Screening crystals of space group I4mm by effective electron mass

We calculate the effective electron mass of 11 crystals of space group I4mm one after the other with PBEsol in Quantum ESPRESSO 7.5, until a value lies within 0.010 mₑ of 0.481 mₑ. For each candidate, the band gap is known from earlier calculations:

| candidate | band gap (eV) |
|---|---|
| CaLaAlO4 | 3.017 |
| YScGaN3 | 0.614 |
| ZrTiGe2O6 | 1.511 |
| K4Li4Te3S | 2.480 |
| TiSnPb2O6 | 2.444 |
| Cs2AgBiIBr5 | 0.960 |
| K3NaBr2O | 1.064 |
| Mg2HfTiO6 | 2.853 |
| LaScPbO4 | 2.053 |
| Mg2ZnSnO4 | 1.592 |
| BaLaScO4 | 2.895 |

Within crystals of space group I4mm, earlier results link a larger band gap to a larger effective electron mass in most cases. Candidates are chosen with this in mind. The first candidate is Mg2ZnSnO4, with an effective electron mass of 0.309 mₑ. To bring the value up, Mg2HfTiO6 is chosen for its larger band gap of 2.853 eV. It yields 0.480 mₑ. This is the crystal the search was looking for.